Target: a mean nearest-neighbour distance of 2.60 Å, within 0.03 Å. The candidates are 10 crystals of space group Pmmm that contain iridium. Their mean nearest-neighbour distance is calculated one by one with r2SCAN in VASP.

Each candidate's mean atomic mass is given in the following table.

```
candidate  mean atomic mass (u)
TaCoIrRu                    133
InCuAgIr                    120
NiPtIr2                     160
Ti2TaIrO8                    50
Al6Cu5Ir                     56
TaIrO4                       73
CoIrRuW                     134
RhIr                        148
NbCoIrRu                    111
AlNiCuIr                     85
```

Among crystals of space group Pmmm that contain iridium, a higher mean atomic mass mostly goes with a larger mean nearest-neighbour distance. Earlier results show this. The choice of candidate follows from it.

The search starts with Al6Cu5Ir. The result is 2.55 Å. The result is too low. Next comes TaIrO4, with a higher mean atomic mass of 73 u. Its value is 2.00 Å. With TaIrO4, the result drifted away from the target. So the mean atomic mass is only a rough guide. The search goes on. Since the value is below the target, the next choice is NiPtIr2, whose mean atomic mass is higher at 160 u. The result is 2.62 Å. This crystal is the one sought. The search ends.